The aim is to find, among 11 crystals that contain carbon, one with an effective electron mass of 0.73 mₑ to within 0.02 mₑ. Candidates are calculated one after another using r2SCAN in the unnamed code. The following table lists the band gap of each candidate, known from earlier calculations.

```
candidate  structure  band gap (eV)
SnC7           P-43m           1.61
NaLiCO3     P6_3/mmc           3.77
TiSiC2         P-4m2           0.82
Si4GeC5         P3m1           2.01
GeC           P6_3mc           2.43
Si4SnC5         P3m1           1.06
CaZnC2O6         R-3           4.80
NaLi3C2O6      P-3m1           4.03
Na3LiC2O6      P-6m2           3.86
ZrSi4C5         P3m1           1.26
LuIn3C3     P6_3/mmc           0.48
```

Previous results show a trend within crystals that contain carbon: a larger band gap mostly goes with a larger effective electron mass. The search uses this to choose.

1. As a starting point, CaZnC2O6 is calculated, giving an effective electron mass of 1.01 mₑ.
2. Too high a result leads to NaLiCO3, a candidate with a smaller band gap (3.77 eV). The calculation gives 0.73 mₑ.

That crystal meets the target of 0.73 mₑ, and the search stops here.